Which of 11 crystals of space group P4/mmm has an effective electron mass of 0.407 mₑ, within 0.010 mₑ? The effective electron mass is calculated for one candidate at a time with PBE in CP2K. Each crystal structure had been relaxed with PBEsol beforehand. The table lists the minimum direct gap of every candidate, taken from earlier calculations.

| candidate | minimum direct gap (eV) |
|---|---|
| La2ZnSnO6 | 2.514 |
| Ba3ZrSn2O9 | 1.681 |
| RbTlPb2I6 | 1.241 |
| La2ZnSiO6 | 2.524 |
| CsRbCa2Cl6 | 5.545 |
| HfSn2Pb3O9 | 2.404 |
| HfAl2PbO6 | 3.033 |
| Na2TaNbO6 | 2.036 |
| BaHfAl2O6 | 2.580 |
| NaLiCl2 | 5.630 |
| Ca2TiSnO6 | 2.487 |

Earlier results for crystals of space group P4/mmm show that those with a larger minimum direct gap mostly have a larger effective electron mass. This guides the choice among the candidates.

For NaLiCl2, calculated first, the result is 0.431 mₑ.

Too high. The next candidate should have a smaller minimum direct gap, so we take CsRbCa2Cl6 (5.545 eV). Its result is 0.412 mₑ.

The search stops here, since this crystal meets the requirement. It took two runs.